Search over biaxial strain in the (001) plane for a given density of Bi2Se3O10 (C2/c)

The question is which biaxial strain in the (001) plane brings the density of Bi2Se3O10 (C2/c) to 5.79 g/cm³, with a tolerance of 0.02 g/cm³. It is answered with PBE calculations in VASP 6.6.1. The available settings are limited to -3.6, -2.4, -1.2 and 0 %.

The search begins at 0 %, which gives 5.64 g/cm³. The next run uses -1.2 % and gives 5.75 g/cm³. It was chosen because the value so far is too low and stretching a crystal usually lowers its density. Since the last step fell short of the target, the next setting is -2.4 %. The result is 5.87 g/cm³. No setting meets the target. -2.4 % and -1.2 % are neighbouring settings whose results bracket 5.79 g/cm³, but neither lies within the tolerance. The closer one is -1.2 %, with 5.75 g/cm³. A straight line between the two results reaches 5.79 g/cm³ at about -1.6 %.